Among 12 crystals that contain silicon, one is sought whose effective electron mass equals 0.459 mₑ to within 0.030 mₑ. Calculations with r2SCAN in VASP 6.6.1 are made for a single candidate at a time. The candidates and their band gap, as obtained in earlier calculations, are tabulated below.

```
candidate	structure	band gap (eV)
Mg2In2CdSiO8	Cm	1.994
Si4SnC5	Imm2	1.216
LuInSi2O7	C2	4.197
HfTiSi2O8	Immm	1.841
MgSiP2O8	Amm2	4.353
Si7Ge3	R3m	0.748
Zn4SiSnO8	F-43m	2.008
CaAgAuSiS4	C2	1.132
LaScSi2O7	C2	5.218
Si11Ge	P3m1	0.572
Th2SiGeO8	I-4m2	5.070
HfSi2Ge4SnO16	Cm	2.897
```

Earlier results for crystals that contain silicon show that those with a larger band gap mostly have a larger effective electron mass, and this guides the choice of candidates.

Zn4SiSnO8 is taken first, and its effective electron mass is 0.267 mₑ. The value falls short of the target, so the next candidate should have a larger band gap. HfSi2Ge4SnO16, at 2.897 eV, gives 0.332 mₑ. Linear estimate from the last two results: band gap about 4.634 eV. Closest remaining candidate: MgSiP2O8, at 4.353 eV. Result: 0.488 mₑ. This meets the target of 0.459 mₑ to within tolerance, and the search among the crystals ends.